Using GPAW 26.7.0 with HSE06@PBE, electron affinity is calculated candidate by candidate to find which of 14 films with (11-20) faces reaches 3.917 eV within 0.080 eV. All structures had previously been relaxed at the PBE level.

As a starting point, the table below gives the band gap of each candidate from earlier calculations.

| candidate | crystal structure | film | band gap (eV) |
|---|---|---|---|
| Zn3Se2S(11-20) | P3m1 | 8.0 Å | 3.0 |
| MgCdSeS(11-20) | P3m1 | 4.2 Å | 3.6 |
| SrCaBr4(11-20) | R-3m | 5.2 Å | 5.0 |
| Al4Ga6Sb5As5(11-20) | – | 9 Å, As at the surface | 1.2 |
| ZnCdHgS3(11-20) | P3m1 | 4.1 Å | 2.8 |
| MgCd2SeS2(11-20) | P3m1 | 6.3 Å | 2.9 |
| Cd2TeS(11-20) | – | 8 Å, Te at the surface | 2.6 |
| BaGeF6(11-20) | R-3m | 7.5 Å | 8.1 |
| BaSr2MgO4(11-20) | – | 8 Å, Mg at the surface | 3.0 |
| MgO(11-20) | P6_3/mmc | 3.5 Å | 4.5 |
| Al2O3(11-20) | R3m | 6.1 Å | 5.7 |
| ZrSiC2(11-20) | R3m | 9.9 Å | 1.5 |
| CdPbSeS(11-20) | R3m | 8.3 Å | 2.1 |
| Ga2CS(11-20) | R3m | 8.8 Å | 1.5 |

For films with (11-20) faces, earlier results show that a larger band gap mostly goes with a smaller electron affinity. This trend guides the choice of the next candidate.

1. We begin with ZnCdHgS3(11-20), obtaining 3.774 eV.
2. Since the value is too low, Cd2TeS(11-20) is tried next, having a smaller band gap of 2.6 eV. It yields 3.665 eV.
3. For Cd2TeS(11-20), the value departs from the target despite the guidance from band gap. Other factors evidently matter, and the search goes on. A smaller band gap is needed, and CdPbSeS(11-20) (2.1 eV) is calculated next, returning 3.342 eV.
4. This departure for CdPbSeS(11-20) shows that band gap does not fully determine the outcome. We continue with the remaining candidates. Next is Al4Ga6Sb5As5(11-20), whose band gap of 1.2 eV is smaller. Its result is 3.935 eV.

This crystal is the one sought, and the search ends after four runs.